The share of Hf replaced by Ti is to be found at which HfS2 (CdI2 type) has a mean nearest-neighbour distance of 2.4806 Å, within 0.0060 Å. Calculations are done with PBE+D3(BJ) in VASP. The available settings are limited to 0, 25, 50, 75 and 100 %.

At 0 %, the first result is 2.5358 Å.

The result from the first run, made at one end of the settings, is too high. The search is thus confined to one side, and 25 % follows. The value obtained is 2.4795 Å. The target of 2.4806 Å is met within the tolerance. The search is complete after two runs.